Screening crystals of three elements for a target isotopically pure lattice thermal conductivity at 300 K

This search looked for a crystal among 10 crystals of three elements whose isotopically pure lattice thermal conductivity at 300 K was 7.41 W/(m K) to within 0.50 W/(m K). Each candidate was calculated separately with PET-OMAD-S in UPET 0.3.1.

The candidates and their known mean atomic mass were as follows.

<table>
<tr><th>candidate</th><th>structure</th><th>mean atomic mass (u)</th></tr>
<tr><td>Ca2ZnN2</td><td>I4/mmm</td><td>35</td></tr>
<tr><td>VCu3Se4</td><td>P-43m</td><td>70</td></tr>
<tr><td>InPO4</td><td>I4_1/amd</td><td>35</td></tr>
<tr><td>CaAs2O6</td><td>P-31m</td><td>32</td></tr>
<tr><td>Ga3In2Sb5</td><td>R3m</td><td>105</td></tr>
<tr><td>HgZnTe2</td><td>P-4m2</td><td>130</td></tr>
<tr><td>MgZn2S3</td><td>I-4m2</td><td>42</td></tr>
<tr><td>ZnBeS2</td><td>P-4m2</td><td>35</td></tr>
<tr><td>TaCu3Se4</td><td>P-43m</td><td>86</td></tr>
<tr><td>Sr2HgN2</td><td>I4/mmm</td><td>81</td></tr>
</table>

Among crystals of three elements, a higher mean atomic mass had mostly gone with a lower isotopically pure lattice thermal conductivity at 300 K in earlier results, and the choice was guided by this.

The search began with CaAs2O6, whose isotopically pure lattice thermal conductivity at 300 K came out as 13.36 W/(m K). The result was above the target, so the next candidate had a higher mean atomic mass. This was VCu3Se4 (70 u), which gave 7.47 W/(m K). This crystal was accepted as the one sought, which ended the search.